# Which pressure gives GaPO4 (P3_121) the wanted band gap

I looked for the pressure that brings the band gap of GaPO4 (P3_121) to 7.059 eV, within 0.020 eV, using HSEsol in VASP and trying one setting after another. The crystal structures themselves had been relaxed beforehand with LDA. Runs are possible only at 0, 4, 8 and 16 GPa, so that is the set of settings to choose from.

I started at 0 GPa and got 6.758 eV. Because the run at the end of the range already gave too low a value, the remaining candidates all lay on one side of it. Of those, 4 GPa was next, and it gave 6.913 eV. A straight line through the last two runs reaches the target at about 7.8 GPa, and the nearest setting available is 8 GPa, which gave 7.002 eV. This was in the right direction but still short, so I continued to 16 GPa and got 7.069 eV. Since this lies within the tolerance, the search was complete after four runs.